The task: find one of 14 crystals that contain aluminium whose minimum direct gap is 7.526 eV, within 0.100 eV. We calculate candidates one by one with WC in SIESTA. All structures are first relaxed with PBE. Only then do we compute the values.

Each candidate comes with a known mean atomic mass, listed below.

```
candidate   structure  mean atomic mass (u)
AlGa5As2P4       P3m1                 54.11
AlGa2N3         P-3m1                 34.74
AlInO3            R3c                 37.96
AlGaInP3           Cm                 50.74
YAlGaN3          P2_1                 37.94
AlInCdO4          R3m                 45.46
Al2GaInN4          Pm                 36.82
GaAlN2         Pmn2_1                 31.18
GaAlP2            R3m                 39.66
LaAlO3         I4/mcm                 42.78
AlF3             R-3c                 20.99
ScAl3Ga2N6       P3m1                 29.12
Y2AlN3          P-3m1                 41.14
GaAlSb2           R3m                 85.06
```

Earlier data on crystals that contain aluminium show a trend. Those with a higher mean atomic mass mostly have a smaller minimum direct gap. We let this trend guide the search.

1. First we calculate LaAlO3. We get 3.574 eV.
2. Below the target. Next comes AlF3, with a lower mean atomic mass of 20.99 u. It gives 7.474 eV.

So this crystal is the one we want. The search ends.